Target: an electron affinity of 2.288 eV, within 0.070 eV, among 14 films that contain tellurium. Each candidate is calculated in turn using HSE06 in the unnamed code.

The band gap of each candidate, from earlier calculations, is listed below.

```
candidate           crystal structure    film  band gap (eV)
ZnInAsTe(11-20)                   R3m   8.6 Å           1.76
In2CuAgTe2Se2(100)                 C2  15.2 Å           1.40
Zn4BeTe2Se3(100)                 Imm2   6.1 Å           2.23
MgZn2Hg2Te5(100)                I-4m2   4.5 Å           2.24
HgZnTe2(110)                    I-42d  13.4 Å           1.59
Al2CuAgTe4(100)                 I-42m  15.2 Å           1.29
MgTe(11-20)                 NiAs type  12.5 Å           2.38
Sc2TeS2(010)                     Immm   5.1 Å           2.64
In2GeTe(110)                    I-42d   6.8 Å           0.87
Sr5TeSe4(001)                    I4/m   9.4 Å           3.07
Zn2Cd3Te3S2(11-20)                R3m   6.4 Å           2.47
Zn2BeTeSe2(11-20)                P3m1   8.0 Å           2.99
TeO2(100)                    P4_12_12  12.1 Å           4.13
Mg2Cd3Te3Se2(010)                  Cm   4.5 Å           3.15
```

In films that contain tellurium, as earlier results show, a smaller electron affinity mostly accompanies a larger band gap. The search uses this as a guide.

1. Candidate one is Zn2Cd3Te3S2(11-20): 3.503 eV.
2. The last result is too high, so a crystal with a larger band gap comes next: TeO2(100), at 4.13 eV. It gives 2.302 eV.

The search ends with this crystal, which meets the target after two runs.